Task: among 9 crystals that contain magnesium, find one with a band gap of 2.47 eV (tolerance 0.10 eV). Method: LDA, in Quantum ESPRESSO 7.5, one candidate per run.

Volume per atom of the candidates, from earlier calculations:

```
candidate   structure  volume per atom (Å³)
Mg2AgAuSb2      P-4m2                 21.78
Mg2IBr3         P-6m2                 31.11
Mg2GePBr3      P4/mmm                 22.23
Mg3ZnO4         Pm-3m                  9.12
MgZnCdS3       C222_1                 21.34
MgBeSe2          P3m1                 20.68
MgCd3Te4        P-4m2                 32.76
CaMg2        P6_3/mmc                 26.36
NaMgAs         P4/nmm                 21.80
```

Earlier results for crystals that contain magnesium show that those with a larger volume per atom mostly have a smaller band gap. This guides the choice among the candidates.

1. For CaMg2, the first candidate, the band gap is 0.00 eV.
2. Too low, so a crystal with a smaller volume per atom is next: Mg3ZnO4, with volume per atom 9.12 Å³. It gives 2.46 eV.

The result matches the target 2.47 eV, so this is the crystal looked for. The search stops after two runs.